Screening crystals of two elements for a target band gap

We have 9 crystals of two elements and want the one with a band gap of 0.6 eV, allowing 0.1 eV. The band gap is calculated with revPBE+D4 in VASP 6.6.1 for one candidate at a time. For every candidate, the mean atomic mass is known in advance. Here are the values:

| candidate | structure | mean atomic mass (u) |
|---|---|---|
| NaCl | CsCl type | 29.2 |
| CdS | zinc blende | 72.2 |
| HgSe | zinc blende | 139.8 |
| NiO | rock salt | 37.3 |
| ZnSe | zinc blende | 72.2 |
| InSe | C2/m | 96.9 |
| HgS | zinc blende | 116.3 |
| K2S | antifluorite | 36.8 |
| GaAs | zinc blende | 72.3 |

To choose the next candidate, we use a trend seen in earlier results for crystals of two elements: those with a higher mean atomic mass mostly have a smaller band gap.

Starting with NaCl, we get a band gap of 4.2 eV.

Since we are above the target, we move to a higher mean atomic mass and try HgS, with a mean atomic mass of 116.3 u. This gives 0.0 eV.

Drawing a straight line through the last two points, we expect the target at a mean atomic mass of about 103.9 u. We pick InSe, whose mean atomic mass of 96.9 u is nearest, and get 0.6 eV.

That meets the target of 0.6 eV within the tolerance, so this is the crystal we wanted.